# Finding the biaxial strain in its plane that gives PdSeO3 (single layer) the wanted ionisation energy

This memo describes a search for the biaxial strain in its plane at which PdSeO3 (single layer) has an ionisation energy of 5.67 eV, within 0.01 eV. Each run is a calculation with LDA in Quantum ESPRESSO 7.5. Structural relaxation was done in advance with PBEsol, and these calculations start from the relaxed structures. Runs are possible at -1.5, 0, +1.5 and +3 % and at no other setting.

At 0 %, the first calculation gives 5.58 eV.

The value is too low, and a single run does not indicate the direction. A second run at +1.5 % therefore follows, and it gives 5.68 eV.

That is within the accepted range of the target, so the search finishes here.